# Which number of layers brings SnSeS (P3m1) to the target band gap?

Using r2SCAN+rVV10 in the unnamed plane-wave code, we look for the number of layers at which SnSeS (P3m1) has a band gap of 1.102 eV, give or take 0.030 eV. Calculations are only available at the following settings: 1, 2, 3 and 4 layers.

Our first run is at 4 layers and gives 0.665 eV. A first run at the outermost setting gave a value that was too low. The only way to go from there is toward the other end, so we tried 2 layers next and got 1.107 eV. That falls within the tolerance, which finishes the search after two runs.